This section records a search for the strain along [010] under uniaxial stress that brings the maximum atomic spin moment of MnCr2S4 (C2/m) to 3.601 μB, with a tolerance of 0.010 μB. All runs use PBEsol in GPAW. Calculations are available only at the following settings: -1.2, 0, +1.2 and +2.4 %.

Starting at 0 %, the result is 3.576 μB. Too low so far. To find out which way to move, a second run is made at +1.2 %, and it yields 3.603 μB. This value is acceptable, being within the tolerance, and the search concludes with two runs in all. By interpolation, the value would be exactly 3.601 μB at about +1.11 %.